# CdO (wurtzite): which biaxial strain in the (11-20) plane gave the density we were after

What we set out to find was the biaxial strain in the (11-20) plane that brought the density of CdO (wurtzite) to 6.18 g/cm³ within 0.01 g/cm³, using PBE calculations in CP2K. Only the settings -2, -1, 0, +1 and +2 % are admissible for the calculations.

We started at 0 % and got 6.22 g/cm³.

Since stretching a crystal usually lowers its density, and our value was too high, we went to +2 % next. It came out at 6.14 g/cm³.

The linear estimate from the last two runs put the target at about +1.0 %, so we went to +1 %, the nearest available setting. That gave 6.18 g/cm³.

This was close enough to 6.18 g/cm³, so no further runs were needed.